# Setting the strain normal to the plane of W3Mo2 (C2/m) by varying the biaxial strain in the (001) plane

The aim here is to find the biaxial strain in the (001) plane at which the strain normal to the plane of W3Mo2 (C2/m) comes to −1.26 %, within 0.10 %. Each step is a PET-OMat-S calculation run in UPET 0.3.1. Calculations are available only at -1.6, -0.8, +0.8 and +1.6 %, so the answer has to be one of these settings.

The first run, at +0.8 %, gives −0.61 %.

The value so far is too high. Since a crystal that is stretched in a plane usually gets thinner across it, the next setting to try is +1.6 %, which gives −1.21 %. This is within the tolerance, so the search ends here.